Of 10 sheets that contain bromine, the one whose band gap equals 2.498 eV to within 0.100 eV is to be identified. Calculations are done singly, with rev-vdW-DF2 using VASP.

Earlier calculations provide the mean nearest-neighbour distance for every candidate, as given in the following table.

```
candidate                           form  mean nearest-neighbour distance (Å)
In2IBr                      single layer                               3.1140
PbBr2      parallel, Br over a deeper Br                               3.0575
YBrO                        single layer                               2.5385
CoSBr                           4 layers                               2.2874
VBr3                        single layer                               2.5266
CrSBr                           2 layers                               2.4216
Cu2ReBr6                    single layer                               2.3904
AlTlBr4                         2 layers                               2.6270
CoNiBr4                         2 layers                               2.5366
TiNiBr2O2                       2 layers                               2.1436
```

In earlier work on sheets that contain bromine, crystals with a larger mean nearest-neighbour distance have mostly shown a larger band gap. The next candidate is chosen with this in mind.

For VBr3, the first candidate, the calculation gave 0.000 eV. The value lies below the target. The next calculation was for PbBr2, which has a larger mean nearest-neighbour distance (3.0575 Å), and the result was 2.561 eV. This identifies the crystal in question, and no further candidates were examined.